## Screening films that contain iron for a target net spin moment per atom

To identify which of 13 films that contain iron has a net spin moment per atom of 0.82 μB, within 0.08 μB, candidates are calculated singly with PBE in CP2K 2026.2. All structures were relaxed with PBEsol before these calculations.

Earlier calculations give the following values of density of states near the Fermi level for the candidates.

| candidate | crystal structure | film | DOS within 0.2 eV of the Fermi level (states/eV per atom) |
|---|---|---|---|
| LiFe6Ge4(0001) | R-3m | 6.4 Å | 0.73 |
| TaFe2MoSi4(001) | – | 9 Å, Ta at the surface | 0.64 |
| MnFe3B4(001) | – | 8 Å, Mn at the surface | 0.56 |
| Fe3Sn(0001) | – | 8 Å, Sn at the surface | 0.77 |
| Fe3B10P2(010) | – | 8 Å, P at the surface | 0.32 |
| Mn5Fe3Os2B10(100) | – | 7 Å, Os at the surface | 0.43 |
| Fe3Ni2Pt3(111) | – | 8 Å, Pt at the surface | 0.77 |
| Fe6AuPt(111) | – | 8 Å, Au at the surface | 1.09 |
| V2Mn5Fe3B10(100) | – | 7 Å, V at the surface | 0.60 |
| Fe3Ge(111) | Cu3Au type | 4.2 Å | 1.04 |
| AlFe3Co2(110) | P4/mmm | 3.9 Å | 0.70 |
| Fe2Ni3PdB3(010) | – | 8 Å, Pd at the surface | 0.65 |
| FeCo(010) | – | 8 Å, Fe at the surface | 0.85 |

In earlier results for films that contain iron, the net spin moment per atom is mostly larger when the density of states near the Fermi level is higher. This relation is used to select the next candidate.

The search starts with MnFe3B4(001), which gives 0.98 μB. The value lies above the target, so Mn5Fe3Os2B10(100), whose density of states near the Fermi level is lower at 0.43 states/eV per atom, is calculated next. It gives 0.78 μB. The result agrees with the target of 0.82 μB within the tolerance. The search ends with this crystal.